# Finding the biaxial strain in the (010) plane that gives ZrVW (Imma) the wanted density of states near the Fermi level

We look for the biaxial strain in the (010) plane that gives ZrVW (Imma) a density of states near the Fermi level of 1.24 states/eV per atom, within 0.01 states/eV per atom, using PBEsol calculations in CP2K 2026.2. Structures were not relaxed with the method used here but earlier, with PBE. For this exercise, the available settings are limited to -1.2, 0, +1.2 and +2.4 %.

The first run, at 0 %, gives 1.20 states/eV per atom. This is too low, and a single run does not show which way to go, so a second run is made at +1.2 %. It gives 1.24 states/eV per atom. This result lies within the tolerance, and the search ends here.